**Adjustment of the static permittivity of RbZnF3 (cubic perovskite) by variation of the biaxial strain in the (110) plane**

The static permittivity of RbZnF3 (cubic perovskite) is to be brought to 8.87, within 0.05, by choice of the biaxial strain in the (110) plane. Runs at several settings are calculated with PBEsol in VASP. Runs can be performed at the following settings only: -1, 0, +1 and +2 %.

First, 0 % is tried. This gives 8.12. The result is too low, and the direction cannot be told from a single run. At +2 %, 8.89 is then found.

With this, the target of 8.87 is met within the tolerance, and the search is ended. Between the runs, interpolation gives about +1.95 % for exactly 8.87.